The task is to find which of 12 crystals that contain tellurium has a transverse speed of sound of 1.420 km/s, within 0.050 km/s. The transverse speed of sound is computed with MACE-MPA-0 in MACE, one candidate at a time. The table below lists the volume per atom of each candidate, taken from earlier calculations.

```
candidate          structure  volume per atom (Å³)
Sn3Pb4Te7               C2/m                34.290
Cd4TeSe3               P-43m                31.800
Mg5ZnTeSe3S2              Pm                26.432
NaBiTe2                 Fdd2                34.328
Cs4TeS                  R-3m                52.376
HgTe             zinc blende                37.068
Ti3CuAgP6TeO24            R3                13.566
ZnTe             zinc blende                29.864
Y2Te2Se                P-6m2                36.615
NaLiGeTeO6                R3                12.491
VMoTe2                 P-3m1                21.602
TiRuTe          half-Heusler                19.526
```

Among crystals that contain tellurium, a larger volume per atom has mostly gone with a lower transverse speed of sound in earlier results, and this guides which candidate to try next. We start with Mg5ZnTeSe3S2. It gives 2.328 km/s. To bring the value down toward the target, we try a larger volume per atom. HgTe, at 37.068 Å³, gives 1.406 km/s. This crystal falls within the tolerance of the target, so the search ends with it.